The target is a maximum atomic spin moment of 0.309 μB for InCoCuAu (F-43m), with a tolerance of 0.004 μB, and the setting to be varied is the biaxial strain in the (110) plane. The calculations are done with LDA in Quantum ESPRESSO 7.5. Only the settings -3.6, -2.4, -1.2 and 0 % are available for the runs.

Starting at 0 %, the calculation returns 0.489 μB.

The search began at one of the two extreme settings, and the value obtained there was too high. This leaves only the settings on a single side as options, and -1.2 % was run next. It gave 0.369 μB.

The direction of the last step was right, but its size was not sufficient. At -2.4 %, further along, the calculation gives 0.309 μB.

This is within the tolerance, and the search ends here after three runs.